The aim was to find the strain along [0001] under uniaxial stress at which RhPb (P6/mmm) has a mean nearest-neighbour distance of 2.8365 Å, to within 0.0008 Å, using SevenNet-l3i5 calculations in SevenNet 0.13.0. The available runs are restricted to 0, +0.5, +1 and +1.5 %, and intermediate settings were not computed.

Starting at +0.5 %, we obtain 2.8257 Å. So far the result is too low. Because stretching a crystal usually moves its atoms apart, the search continued with +1.5 % and obtained 2.8367 Å.

This is within the tolerance, which ends the search after two runs. An interpolation between the runs puts the point of exactly 2.8365 Å near +1.482 %.